Exercise: at which strain along [100] under uniaxial stress does the uniaxial stress of HfTiPb2O6 (I4/m) reach 5.889 GPa, within 0.600 GPa? We answer this with calculations using PBE in VASP 6.6.1. Calculations are available only at -3, -1.5, +1.5 and +3 %.

We start at +1.5 %. The result is 2.862 GPa. The value so far is too low. We know that more stretching needs more tensile stress. So the next setting is +3 %, on the side this points to. It gives 5.587 GPa. This value is close enough to the target of 5.889 GPa. The search stops here.